To establish the biaxial strain in its plane that gives TlI (single layer) a band gap of 4.34 eV (tolerance 0.01 eV), a series of PBE0@PBE calculations was performed with GPAW. The crystal structures used in these calculations had previously been relaxed with r2SCAN. Runs are available at 0, +1.5, +3 and +4.5 % and at no other settings.

We began at 0 %, which yielded 4.18 eV. The result at the limiting setting was too low, which left a single direction open for the search. The value obtained with +1.5 % was 4.27 eV.

A linear estimate based on the last two runs places the target near +2.7 %. We therefore calculated at +3 %, the closest available setting, and obtained 4.34 eV. With this value inside the tolerance, the search was concluded.

A complete record of these runs, given in the order in which they were performed, appears in the table below.

```
strain (%)  band gap (eV)
0                    4.18
1.5                  4.27
3                    4.34
```